### Finding the strain along [0001] under uniaxial stress that gives Si3Ge3N8 (R3) the wanted minimum direct gap

We look for the strain along [0001] under uniaxial stress that gives Si3Ge3N8 (R3) a minimum direct gap of 4.153 eV, within 0.007 eV. Each run is an mBJ calculation in VASP. The structures used here come from an earlier relaxation with PBE, which is another method. Pick the setting from this list: -0.75, 0, +0.75 and +1.5 %. Other values cannot be run.

The search starts at +1.5 %, with a result of 4.013 eV. The first run used the setting at one end of the range, and its value is too low. Only settings on one side are left. The next run uses +0.75 %. It gives 4.096 eV.

A straight line through the last two runs reaches the target at about +0.23 %. The nearest available setting is 0 %. It gives 4.150 eV. This is within the tolerance, so the search ends.